Finding the biaxial strain in the (001) plane that gives CaF2 (fluorite) a set in-plane stress

Target: an in-plane stress of −3.545 GPa for CaF2 (fluorite), within 0.500 GPa. Calculations with PBEsol in VASP search over biaxial strain in the (001) plane. Available settings for runs: -2.4, -1.2, +1.2 and +2.4 %, and none in between.

Run one: −1.2 %, with −2.312 GPa.

So far the result is too high, and more stretching needs more tensile stress. The search therefore moves to −2.4 %: −4.795 GPa.

The target of −3.545 GPa lies between the results for −2.4 % and −1.2 %, the two neighbouring settings, and is matched by neither within tolerance, so no setting is found. −1.2 % is closest, with −2.312 GPa. A linear estimate between them gives about −1.8 %.